How the number of layers can bring CdCl2 (R-3m) to a wanted band gap

To find out at which number of layers the band gap of CdCl2 (R-3m) equals 5.726 eV to within 0.020 eV, a series of PBE0@PBE calculations was run in GPAW 26.7.0. For the structures, I used geometries that had been relaxed earlier with PBE+D3(BJ). Only the settings 1, 2, 3 and 5 layers were available for the runs.

Starting at 1 layer, the calculation returns 6.034 eV. Run one used an end setting and came out too high. That leaves settings on one side only. Next is 2 layers, which gives 5.814 eV. Because the last step was in the right direction but too small, 3 layers was tried next, further along, and it gives 5.725 eV. This is close enough to the target of 5.726 eV, so the search ended after three runs.